This section finds, by PBE calculations in VASP, the pressure at which the mean nearest-neighbour distance of Rb3Na2Br5 (I4/mmm) comes within 0.0200 Å of 2.9728 Å. Calculations are available only at 0, 2, 4, 6 and 8 GPa.

An initial calculation at 0 GPa gives 3.2211 Å. It is known that pressure usually brings the atoms closer together. As the value so far is too high, the search continued with 2 GPa. The result was 3.1098 Å. A straight line through the last two results puts the target near 4.5 GPa. At 4 GPa, the nearest setting available, the value is 3.0342 Å. A straight line through the last two runs reaches the target at about 5.6 GPa. The nearest available setting is 6 GPa, which gives 2.9727 Å. The value of 2.9727 Å at 6 GPa lies within the tolerance, and the search ends after four runs.

Runs are tabulated below in the sequence in which they were performed.

| pressure (GPa) | mean nearest-neighbour distance (Å) |
|---|---|
| 0 | 3.2211 |
| 2 | 3.1098 |
| 4 | 3.0342 |
| 6 | 2.9727 |